This entry tracks a search for the share of Sb replaced by P that brings the Young's modulus of KMgSb (P4/nmm) to 38.48 GPa, within 0.20 GPa, using PBEsol calculations in VASP. Calculations are available only at the following settings: 0, 25, 50, 75 and 100 %.

The search begins at 50 %, which gives 40.23 GPa.

Too high so far, and one point is not enough to choose a direction. The second run, at 100 %, gives 52.99 GPa.

Since the value moved away from the target, the next run was made at 0 %, on the other side. The result is 37.91 GPa.

With the target bracketed by 0 % and 50 %, the next setting is 25 %, between them. The result is 38.99 GPa.

The search ends without a match. Settings 0 % and 25 % sit next to each other and bracket the target of 38.48 GPa, yet both miss it by more than the tolerance. Of the two, 25 % comes closest at 38.99 GPa, and linear interpolation puts the target at roughly 13 %.